# Finding the pressure that gives ZrSnPb2O6 (P4/mmm) a chosen lattice parameter a

The pressure is adjusted until the lattice parameter a of ZrSnPb2O6 (P4/mmm) lies within 0.0060 Å of 4.0886 Å. Each run uses PET-OMAD-S as implemented in UPET. The calculations are available only at the following settings: 0, 4, 8 and 16 GPa.

At 0 GPa, the result is 4.1200 Å. It is known that pressure usually shortens the lattice parameters. With the current value too high, this fixes the side on which the next setting lies. The run at 8 GPa gave 4.0571 Å. The last two runs suggest, by a linear estimate, a setting of about 4.0 GPa. The closest available one is 4 GPa. It gives 4.0869 Å. This value is within the tolerance. The search ends after three runs.